# Screening of crystals of three elements by net spin moment per atom

Task: among 13 crystals of three elements, find one with a net spin moment per atom of 0.702 μB ± 0.030 μB. Candidates are calculated one by one with TPSS in VASP. Prior to these calculations, all structures had been relaxed with r2SCAN.

Earlier calculations give the density of states near the Fermi level of all candidates. They are collected in the following table.

```
candidate,structure,DOS within 0.2 eV of the Fermi level (states/eV per atom)
BiFeO3,R3m,0.5
AlFe3C,Pm-3m,0.8
Co4PtGe,P-6m2,1.2
LiNiO2,R-3m,0.6
Y3CoO6,P-62m,0.6
CoCu2Sn,Heusler,0.7
Sr2VO4,I4/mmm,0.3
TiTaO4,I-4m2,0.6
Ca2VO4,I4/mmm,0.3
VIrO4,Cmmm,0.6
TiNbO4,I-4m2,0.5
Ni2PbO3,Cmmm,0.5
HfTiF6,Fm-3m,0.8
```

Earlier results for crystals of three elements show that those with a higher density of states near the Fermi level mostly have a larger net spin moment per atom. This trend, which holds for crystals of three elements, was used to guide the choice.

1. The first candidate is LiNiO2. Its net spin moment per atom comes out as 0.250 μB.
2. Too low. Next is AlFe3C, whose density of states near the Fermi level is higher (0.8 states/eV per atom). Result: 0.698 μB.

The crystal sought is therefore this one. No further candidates were examined.